We search 15 crystals that contain tellurium for one with an effective electron mass of 0.041 mₑ to within 0.010 mₑ, computing each candidate in turn with PBEsol in VASP. Below, each candidate is given with its band gap from prior calculations.

| candidate | structure | band gap (eV) |
|---|---|---|
| AlAgTeSe | I2_12_12_1 | 1.0 |
| LiTaTe2 | P6_3/mmc | 0.6 |
| Mg3PbTe2Se2 | Cm | 1.6 |
| GaCuTe2 | I-42d | 0.3 |
| GePbTeS | R3m | 0.4 |
| Zn5Te4Se | I-4m2 | 1.1 |
| Mg2Zn2TeSe3 | R3m | 0.4 |
| Zn5CdTe5Se | P3m1 | 0.4 |
| ZnCd2Te3 | Cm | 0.7 |
| Gd2TeO2 | I4/mmm | 1.1 |
| LiAlTe2 | I-42d | 2.2 |
| Zn4Te3Se | P-43m | 1.0 |
| Mg5HgTe2Se3S | Cm | 1.3 |
| KLiCdTe2 | I-4m2 | 1.3 |
| MnHgTe2 | Cm | 0.3 |

Among crystals that contain tellurium, previous calculations indicate that those with a larger band gap tend to have a larger effective electron mass. The search uses this trend.

1. First, Zn4Te3Se is calculated, yielding 0.085 mₑ.
2. This is too high, so a crystal with a smaller band gap follows: ZnCd2Te3, with 0.7 eV. It gives 0.063 mₑ.
3. The result exceeds the target. We turn to LiTaTe2, whose band gap is smaller at 0.6 eV, and obtain 0.401 mₑ.
4. LiTaTe2 departs from the rule of thumb, as its result lies further from the target. Factors beyond band gap play a role. Since the value lies above the target, we choose GePbTeS, a crystal with a smaller band gap (0.4 eV). It returns 0.142 mₑ.
5. Since the value lies above the target, we choose GaCuTe2, a crystal with a smaller band gap (0.3 eV). It returns 0.037 mₑ.

With the target of 0.041 mₑ met, this crystal is the one sought, found after five runs.